Using PET-OMat-S in UPET, the bulk modulus is calculated candidate by candidate until one of the 13 crystals that contain gallium comes within 5.00 GPa of 154.67 GPa.

The table below lists the formation energy of each candidate, taken from earlier calculations.

```
candidate       structure  formation energy (eV/atom)
Al2GaCd3As3Se3         Cm                      -0.504
AlGa5Bi6               Cm                       0.059
ScAl2GaInN5            Cm                      -0.952
KScGa8               C2/m                      -0.184
AlGa3SbAs3           P3m1                      -0.262
YGa2               P6/mmm                      -0.654
MgMn6Ga3As3         P-6m2                      -0.191
YSc3GaN5              R3m                      -1.492
CaLiGa              P-6m2                      -0.269
Ga4SbAs3            P-43m                      -0.261
SrGaNi2Si            I4mm                      -0.479
Hf2GaSi            Pmn2_1                      -0.678
GaInCdSiAs4           I-4                      -0.192
```

Earlier results for crystals that contain gallium show that those with a higher formation energy mostly have a lower bulk modulus. This guides the choice of candidates.

A first calculation for SrGaNi2Si yields a bulk modulus of 63.31 GPa. The result falls short of the target. Moving to a lower formation energy, the next candidate is YSc3GaN5 (-1.492 eV/atom), which gives 182.98 GPa. Since the value is above the target, a candidate with a higher formation energy is chosen: Hf2GaSi, at -0.678 eV/atom. Its result is 134.75 GPa. By a linear estimate from the last two results, the target corresponds to a formation energy of about -1.014 eV/atom. Among those left, ScAl2GaInN5 is nearest with -0.952 eV/atom. It gives 153.87 GPa. This is the crystal that was looked for, so the search ends here.